Finding the biaxial strain in the (0001) plane that gives Si3N4 (P31c) a set minimum direct gap

We want to find the biaxial strain in the (0001) plane at which the minimum direct gap of Si3N4 (P31c) reaches 5.95 eV, within 0.03 eV. We answer this with calculations using HSE06@PBE in GPAW. The crystal structures were relaxed with PBE before these calculations. The runs are limited to -1, 0, +1 and +2 %.

We start at 0 %. The result is 6.16 eV.

This is too high. One run does not show which way to go. So we make a second run at +1 %. It gives 5.96 eV. This is within the tolerance, and the search is finished.